Target: an effective electron mass of 1.284 mₑ, within 0.040 mₑ. The candidates are 12 crystals that contain lanthanum. Their effective electron mass is calculated one by one with PBE in Quantum ESPRESSO 7.5. The table below shows the band gap for each candidate. These values come from earlier calculations.

```json
[
  {"candidate": "LaSc2AlO6 (R3)", "band gap (eV)": 4.214},
  {"candidate": "LaZnPO (P4/nmm)", "band gap (eV)": 0.643},
  {"candidate": "LaYTa2O8 (P2)", "band gap (eV)": 3.986},
  {"candidate": "LaLu2YO6 (P4/mmm)", "band gap (eV)": 2.078},
  {"candidate": "LaLuAl2O6 (I-42m)", "band gap (eV)": 3.950},
  {"candidate": "LaYO3 (P3m1)", "band gap (eV)": 4.042},
  {"candidate": "La2SiGeO7 (Cm)", "band gap (eV)": 4.316},
  {"candidate": "La3YO6 (R-3)", "band gap (eV)": 3.873},
  {"candidate": "LaAl2BiO6 (I-42m)", "band gap (eV)": 2.554},
  {"candidate": "LaAgTeSe (P2_1/c)", "band gap (eV)": 0.674},
  {"candidate": "LaNbPb2O6 (Pmm2)", "band gap (eV)": 1.995},
  {"candidate": "La6LuYO12 (R-3)", "band gap (eV)": 3.890}
]
```

Earlier results cover crystals that contain lanthanum. In them, a larger effective electron mass usually accompanies a larger band gap. That trend guides which candidate comes next. The search starts with La6LuYO12. The result is 0.595 mₑ. The result is too low. Next comes LaSc2AlO6, with a larger band gap of 4.214 eV. Its value is 1.282 mₑ. This is the crystal sought. The search is complete.